This problem asks for the number of layers that brings the minimum direct gap of BN (Fmm2) to 4.22 eV, within 0.03 eV. Each run is an LDA calculation in GPAW. The geometries used here come from a relaxation carried out beforehand with rev-vdW-DF2. The settings for which runs can be made are limited to 1, 2, 3 and 5 layers. Values between or beyond these cannot be calculated.

At 5 layers, the first calculation yields 3.88 eV. The first run, at the extreme setting, gave a value that was too low, which leaves only one direction open. The run at 3 layers comes next and yields 4.03 eV. Since the last step went the right way but fell short, the next run is at 2 layers. It yields 4.21 eV. This result is acceptable within the tolerance, which ends the search.